Search over strain along [0001] under uniaxial stress for a set density of CaBe2As2 (P-3m1)

The density of CaBe2As2 (P-3m1) should come to 4.001 g/cm³ (tolerance 0.005 g/cm³). The strain along [0001] under uniaxial stress is varied, and each setting is calculated with PBEsol in GPAW 26.7.0. Runs can be done only at -2, -1, 0, +1 and +2 %.

At -2 % the result is 4.027 g/cm³. Current value too high. As stretching a crystal usually lowers its density, 0 % is the setting to try now. It gives 3.977 g/cm³. On a linear estimate the target lies at about -1.0 %. The closest setting that can be run is -1 %: 4.002 g/cm³. Close enough to 4.001 g/cm³. Stopped after three runs.